Which biaxial strain in the (001) plane gives the wanted density for Mg3TeC (Pm-3m)

I look for the biaxial strain in the (001) plane that gives Mg3TeC (Pm-3m) a density of 3.95 g/cm³, within 0.01 g/cm³. Method: PBE, run in Quantum ESPRESSO. Only -1.6, -0.8, 0, +0.8 and +1.6 % can be computed, so I stay with those.

I begin with 0 % and get 3.88 g/cm³. Current result: too low. Because stretching a crystal usually lowers its density, the next setting is −1.6 %. It gives 3.96 g/cm³. That is within the tolerance, so I stop here.